### Determining the share of Zr replaced by Hf needed for a given Young's modulus of Zr2Si2SeS (P4mm)

Our question concerns Zr2Si2SeS (P4mm): for which share of Zr replaced by Hf is its Young's modulus equal to 186 GPa, within a tolerance of 1 GPa? We answer it by calculation, using UPET with PET-OMAD-S. In the present case, a calculation can be run at 0, 25, 50, 75 and 100 % only.

A first calculation is made at 50 %. The result is 193 GPa.
Because the value is too high and one run gives no sense of direction, we make a second run, at 0 %. This gives 186 GPa.
This lies within the tolerance, and we stop the search at this point.